Calculations with PBE in Quantum ESPRESSO 7.5 determine at which strain along [001] under uniaxial stress the band gap of ZrTi3O8 (C222) comes to 2.255 eV within 0.004 eV. The available settings are limited to -1, 0, +1 and +2 %.

At +2 %, the first calculation yields 2.192 eV.

Because the first run already sits at the end of the available range and its result is too low, the search continues on the one remaining side with 0 %, which yields 2.253 eV. The result meets the target of 2.255 eV within the tolerance, so the search stops after two runs.